At which shear strain between [11-20] and [0001] does the band gap of PtS2 (CdI2 type) reach 0.248 eV, within 0.008 eV? Calculations with rVV10 in VASP 6.6.1 answer this. The data set covers 0, +2.25, +4.5 and +6.75 % and no other settings.

The search begins at +2.25 %, with a result of 0.297 eV. This is too high. One run does not show which way to go, so a second run is made at +4.5 %. It gives 0.266 eV.

The last two runs give a linear estimate of about +5.8 %. The next run is at +6.75 %, the nearest available setting. It gives 0.228 eV. No setting meets the target. +4.5 % and +6.75 % are neighbours, and the target of 0.248 eV lies between their results. Neither result is within the tolerance. The closest is +4.5 %, with 0.266 eV. A straight line between the two results reaches 0.248 eV at about +5.6 %.